Which of 11 crystals that contain titanium has a transverse speed of sound of 4.212 km/s, within 0.100 km/s? I calculate the transverse speed of sound with PET-OMat-S in UPET, one candidate at a time. The mean atomic mass of all candidates is known beforehand. It is given in the following table.

```
candidate,structure,mean atomic mass (u)
Ti2TaVSi4,Pmm2,55.00
TiVW2N2,C222_1,82.42
HfTi2C3,P-3m1,51.71
TiV2MoN4,P3m1,37.72
TiAlC2,R-3m,24.72
Mg2TiO4,spinel,22.92
HfTi5Sn4,P4/m,89.27
HfTiCN,Pm,63.09
TiO2,P4_2/mnm,26.62
TiTaMo2,P4/mmm,105.18
ZrTiN,Pmn2_1,51.03
```

The choice follows what earlier results show for crystals that contain titanium, namely that the transverse speed of sound tends to fall as the mean atomic mass rises. My first run is for Mg2TiO4, and the result is 4.521 km/s. Above the target. A crystal with a higher mean atomic mass comes next, TiO2 with 26.62 u, giving 5.148 km/s. The rule of thumb fails for TiO2: its result is further from the target. So the mean atomic mass does not settle it, and I keep searching. With the result too high, we turn to HfTi2C3, which has a higher mean atomic mass (51.71 u). Result: 4.558 km/s. A linear estimate from the last two results gives a mean atomic mass of roughly 66.42 u. The closest remaining candidate is HfTiCN (63.09 u), which yields 4.116 km/s. That matches the target of 4.212 km/s within the tolerance, and I stop after four runs.